We looked for a crystal among 9 crystals of space group Pmn2_1 whose minimum direct gap is 2.5 eV, with a tolerance of 0.3 eV. Each candidate was calculated in turn with HSE06@PBE in GPAW 26.7.0. Before these calculations, the crystal structures had been relaxed with PBE. The known mean atomic mass values of the candidates are these:

```
candidate,mean atomic mass (u)
GeSnO4,43
SrMgF4,31
CdSO4,35
ZnCdSe2,84
Cs2InAuI6,134
RuTeSe,103
CaMgF4,23
GaAlP2,40
BaMgF4,40
```

To pick candidates, we used a trend from earlier results for crystals of space group Pmn2_1. There, a higher mean atomic mass mostly comes with a smaller minimum direct gap. The first candidate is RuTeSe, and its minimum direct gap comes out as 1.5 eV. The value is below the target, so we picked ZnCdSe2, which has a lower mean atomic mass (84 u). Its result is 1.5 eV. The result is too low. GaAlP2, with a mean atomic mass of 40 u, is a candidate with a lower mean atomic mass, and it gives 2.3 eV. This crystal fits the target of 2.5 eV, and the search ends after three runs.